I am looking for the strain along [100] under uniaxial stress at which the density of AlGaSbAs (Pmm2) comes to 4.566 g/cm³ (within 0.004 g/cm³), using MACE-MPA-0 in MACE. I have set up calculations at -2, -1, 0, +1 and +2 % only. Settings between these values are not possible.

At 0 % I get 4.589 g/cm³. The value so far was too high. Since stretching a crystal usually lowers its density, I moved to +1 %, on the side this points to, and obtained 4.568 g/cm³. With that, the target of 4.566 g/cm³ is met within the tolerance, after two runs in total.